We want to find, among 16 crystals of three elements, one with a mean nearest-neighbour distance of 2.5668 Å, give or take 0.0300 Å. I calculate the mean nearest-neighbour distance with vdW-DF3-opt2 in Quantum ESPRESSO 7.5 for one candidate after the other.

Below, each candidate is listed with its mean atomic mass, which was known beforehand.

```
candidate	structure	mean atomic mass (u)
Ga4BiP3	P-43m	73
HfSiC2	Pmc2_1	58
Ta3MoSi2	Fmm2	116
SrTiO3	I4/mcm	37
B4As3N	P-43m	35
Li2GeSe3	Cm	54
TiPtGe	half-Heusler	105
KNbSe3	cubic perovskite	74
Zn4SeS3	P-43m	55
KGaS2	I-42d	43
IrRu3O8	Immm	52
Ti2Pb2O5	P4/mmm	66
GaInO3	P6_3/mmc	47
AgPd2Sn	P4/mmm	110
PdPtSi	half-Heusler	110
Zn2SeS	P-4m2	60
```

For crystals of three elements, earlier results suggest that the mean atomic mass and the mean nearest-neighbour distance mostly rise together: a higher mean atomic mass tends to mean a larger mean nearest-neighbour distance. I chose the candidates with this in mind.

Starting with Ti2Pb2O5, the result was 2.1371 Å. The value is too low, so the next choice was TiPtGe, whose mean atomic mass is higher at 105 u. It came out at 2.5743 Å. That matches the target of 2.5668 Å within the tolerance, so this is the crystal I was looking for. It took two runs to find it.